### Among crystals of three elements, a crystal with the wanted band gap

Goal: find, among 13 crystals of three elements, a crystal whose band gap is 4.1 eV give or take 0.2 eV. Method: BLYP, code: Quantum ESPRESSO, one crystal per run. The crystal structures were relaxed beforehand with PBEsol, not with the method used for these values.

We have the mean atomic mass for all candidates in hand. Here it is.

| candidate | structure | mean atomic mass (u) |
|---|---|---|
| CdTiO3 | R-3 | 41.7 |
| NbCu3Se4 | P-43m | 74.9 |
| Zr2P2S | P6_3/mmc | 55.3 |
| ZrTeO | P-4m2 | 78.3 |
| Mg4OF6 | P4_2/nmc | 20.7 |
| NaTaSe3 | R3c | 88.2 |
| LiNbO3 | R-3 | 29.6 |
| ZrGeO4 | I4_1/a | 38.0 |
| Ga2SbAs | P-4m2 | 84.0 |
| ZrHfN2 | P4/mmm | 74.4 |
| ZnSO4 | F-43m | 26.9 |
| WMoSi4 | Cmmm | 65.4 |
| ZnTeO4 | F-43m | 42.8 |

Earlier results for crystals of three elements show that those with a higher mean atomic mass mostly have a smaller band gap. We use this to guide the choice among the candidates. The first candidate is ZnTeO4. Its band gap comes out as 1.7 eV. Below target, so we go to Mg4OF6, whose mean atomic mass is lower at 20.7 u. Result: 5.5 eV. A straight line through the last two results puts the target at a mean atomic mass of about 28.8 u. Of the candidates left, LiNbO3 comes nearest (29.6 u), and it gives 4.0 eV. That is within the tolerance, so this is the crystal we were looking for.